**Exercise: the pressure that gives SiO2 (P3_221) a chosen lattice parameter a**

Exercise: at which pressure does the lattice parameter a of SiO2 (P3_221) reach 4.56 Å, within 0.02 Å? Calculations with PBEsol in VASP answer this. The search is restricted to 0, 4, 8 and 12 GPa, since no other settings can be run.

The first run, at 0 GPa, gives 4.96 Å. Because pressure usually shortens the lattice parameters, a result that is too high calls for 8 GPa next. It gives 4.65 Å. The last two runs, joined by a straight line, meet the target at about 10.3 GPa. At 12 GPa, the nearest setting, the result is 4.55 Å. This is within the tolerance, and the search stops here, after three runs.